Choosing the biaxial strain in its plane that gives MoSeS (single layer) its target band gap

We seek the biaxial strain in its plane at which MoSeS (single layer) has a band gap of 2.85 eV (tolerance 0.02 eV). The band gap is calculated with PBE0@PBE, using GPAW 26.7.0. The geometries used here come from relaxations with r2SCAN. The available settings are -2, -1, 0, +1 and +2 %. Runs cannot be performed anywhere else.

Run 1 at 0 %: 2.71 eV. The result is too low. To find the direction a second run is needed: at +2 % it gives 2.37 eV.

A straight line through the last two runs reaches the target at about -0.8 %. The nearest available setting is -1 %, which gives 2.81 eV. The step was in the correct direction yet fell short, so we move further, to -2 %, and obtain 2.85 eV. This falls within the tolerance, which ends the search.